Among 14 crystals of three elements, we look for a Debye temperature of 297.7 K, allowing 10.0 K. Candidates are calculated one after another with LDA in CP2K 2026.2. Earlier calculations give the volume per atom of each candidate, listed below.

| candidate | structure | volume per atom (Å³) |
|---|---|---|
| YInO3 | R3c | 13.2 |
| Al2GaSb3 | P3m1 | 28.2 |
| VCo2Si2 | I4/mmm | 11.7 |
| Ga2SbAs | P-4m2 | 25.0 |
| Al2BiAs | P3m1 | 26.3 |
| Al4As3P | R3m | 21.7 |
| In4AsP3 | I-42m | 25.5 |
| ScAlN2 | P4/mmm | 9.7 |
| ScAlP2 | P3m1 | 22.4 |
| Ga2SbP | P-4m2 | 23.5 |
| AlNiCu | P3m1 | 11.6 |
| Hg3PbSe4 | P-43m | 30.2 |
| Ga5In3Sb8 | I-4m2 | 30.0 |
| CdSnAs2 | R-3m | 21.8 |

Among crystals of three elements, a larger volume per atom has mostly gone with a lower Debye temperature in earlier results. We use this to pick candidates.

The first candidate is YInO3, with a Debye temperature of 431.1 K.

The result is above the target. Next is Al4As3P, with a larger volume per atom of 21.7 Å³, giving 423.8 K.

To bring the value down, the search moves to a larger volume per atom and takes In4AsP3 (25.5 Å³), which gives 285.2 K.

By a linear estimate the target lies at a volume per atom of about 25.2 Å³. Ga2SbAs (25.0 Å³) is the nearest candidate left and gives 295.1 K.

This crystal is the one we were looking for, and the search ends here after four runs.